## Maximum zone-centre phonon frequency without LO shift as a selection criterion for crystals with the cubic perovskite structure

The 12 crystals with the cubic perovskite structure considered here are calculated one at a time with PBE in CP2K, until one gives a maximum zone-centre phonon frequency without LO shift of 205.66 cm⁻¹ within 20.00 cm⁻¹.

The following table gives, for each candidate, the bulk modulus as found in earlier calculations.

| candidate | bulk modulus (GPa) |
|---|---|
| ZrGeO3 | 159 |
| CaTiO3 | 175 |
| SrHfS3 | 79 |
| TlPbI3 | 15 |
| CsPbBr3 | 18 |
| GeSnO3 | 139 |
| CsPbCl3 | 22 |
| BaSnO3 | 119 |
| CaSnO3 | 132 |
| SrSnO3 | 127 |
| RbPbI3 | 15 |
| TiGeO3 | 180 |

For crystals with the cubic perovskite structure, earlier calculations indicate that the maximum zone-centre phonon frequency without LO shift is mostly higher where the bulk modulus is higher. The selection of candidates follows this trend.

The first calculation, for GeSnO3, yields 695.89 cm⁻¹.

The result exceeds the target. The next candidate is therefore TlPbI3, whose bulk modulus is lower at 15 GPa, and it yields 69.18 cm⁻¹.

The result falls short of the target. The next candidate is therefore CsPbCl3, whose bulk modulus is higher at 22 GPa, and it yields 106.86 cm⁻¹.

The value lies below the target, so SrHfS3, whose bulk modulus of 79 GPa is higher, is calculated next, giving 343.41 cm⁻¹.

The search ended without a match. On the results so far and the rule that guided the search, the wanted crystal should have a bulk modulus between 22 GPa and 79 GPa, but none of the untried candidates falls within that range. The closest result was that of CsPbCl3, at 106.86 cm⁻¹.